Finding the pressure that gives Pb6SeS5 (C2/m) a target volume per atom

Which pressure gives Pb6SeS5 (C2/m) a volume per atom of 25.7 Å³, to within 0.1 Å³? Runs with PET-OMat-S in UPET 0.3.1 settle the question. You can run the calculation only at 0, 1, 2 and 4 GPa.

The first run, at 2 GPa, gives 26.6 Å³.

So far the result is too high. We know that pressure lowers the volume per atom. This tells us which side to search, and the next run uses 4 GPa, which gives 25.7 Å³.

That meets the target within the tolerance. The search ends here, after two runs.